**Band gap of Ga2InAs2P (Imm2) as a function of biaxial strain in the (001) plane**

Question: at which biaxial strain in the (001) plane does the band gap of Ga2InAs2P (Imm2) reach 0.45 eV, within 0.01 eV? We answer this with PBE calculations in GPAW. The crystal structures were relaxed beforehand with PBEsol. Only the settings -3, -2, -1 and 0 % are available for runs.

The search begins at 0 %, with a result of 0.39 eV.

The opening run used one end of the settings. Its value is below what we want. Only the settings on one side can help now. With -2 %, the result is 0.45 eV.

That is within the tolerance of the target. The search ends here.